**Selection among sheets that contain phosphorus by electron affinity**

This search looks for a crystal with an electron affinity of 6.17 eV, within 0.06 eV, among 9 sheets that contain phosphorus. Each candidate is calculated separately with HSEsol as implemented in VASP. Before these calculations, all structures were relaxed with PBEsol.

The table below lists the band gap of each candidate, taken from earlier calculations.

```json
[
  {"candidate": "Al2PBr", "band gap (eV)": 1.0},
  {"candidate": "AlGaPBr", "band gap (eV)": 1.0},
  {"candidate": "SnPHSe3", "band gap (eV)": 2.0},
  {"candidate": "SnPHS3", "band gap (eV)": 2.8},
  {"candidate": "P2Se3", "band gap (eV)": 2.6},
  {"candidate": "SnPHO3", "band gap (eV)": 5.1},
  {"candidate": "GeSnPBr", "band gap (eV)": 1.2},
  {"candidate": "BP", "band gap (eV)": 1.3},
  {"candidate": "VPC2", "band gap (eV)": 0.7}
]
```

For sheets that contain phosphorus, earlier results indicate that the electron affinity is mostly smaller where the band gap is larger. This trend is used to select the next candidate.

The search begins with SnPHSe3, which gives 3.76 eV. As the result lies below the target, VPC2 is chosen next for its smaller band gap of 0.7 eV. It yields 6.21 eV. The result agrees with the target of 6.17 eV within the tolerance, and this crystal is therefore the one that was sought.